Task: among 10 crystals that contain germanium, find one with a mean nearest-neighbour distance of 2.4356 Å, within 0.0400 Å. I compute one candidate at a time, using PBE in GPAW. The mean atomic mass is known in advance for all candidates:

| candidate | structure | mean atomic mass (u) |
|---|---|---|
| Ge2SiN4 | P2_1/m | 33 |
| Si5Ge5SnC | Pm | 53 |
| CsGeBr3 | R3m | 89 |
| TiGe3O8 | C2/m | 33 |
| Ge3SnC4 | Pm | 48 |
| ZrPtGe2 | Pmn2_1 | 108 |
| NiRuGe2 | P2_1 | 76 |
| Ge4Sn3Pb | Amm2 | 107 |
| GeFe2O4 | spinel | 35 |
| Hf2SiGeO8 | P-1 | 49 |

Previous results for crystals that contain germanium link mean atomic mass and mean nearest-neighbour distance. Those with a higher mean atomic mass mostly have a larger mean nearest-neighbour distance, and I choose on that basis.

The first calculation, for Ge2SiN4, gives 1.7948 Å. That is below the target. Next is NiRuGe2, with a higher mean atomic mass of 76 u. Result: 2.4445 Å. That matches 2.4356 Å, so the search ends here.